What biaxial strain in the (0001) plane gives ZnSiN2 (R3m) a minimum direct gap of 0.824 eV, within 0.010 eV? PBEsol calculations in GPAW 26.7.0 provide the answer. Calculations are available only at -4.5, -3, -1.5 and 0 %.

Starting at 0 %, the value is 0.702 eV. Too low at the end of the range: the first run leaves only one side to search. Running -1.5 % next gives 0.818 eV. This is within the tolerance, so the search ends after two runs.